### Choosing the share of As replaced by P that gives Al4GaAs5 (I-4) its target density

The density of Al4GaAs5 (I-4) is to be brought to 3.042 g/cm³, within 0.070 g/cm³, by choosing the share of As replaced by P. Each run is a PBEsol calculation in VASP 6.6.1. We may carry out runs at 0, 20, 60, 80 and 100 % and at no intermediate or additional settings.

The first run, at 0 %, gives 4.008 g/cm³.

The first run, at the outermost setting, gave a value that is too high. With that, the search can only move in one direction. Next comes 60 %, with a result of 3.272 g/cm³.

A straight line through the two latest results meets the target near 79 %, so the next run is at 80 %: 2.997 g/cm³.

That is close enough to the target, so we stop here.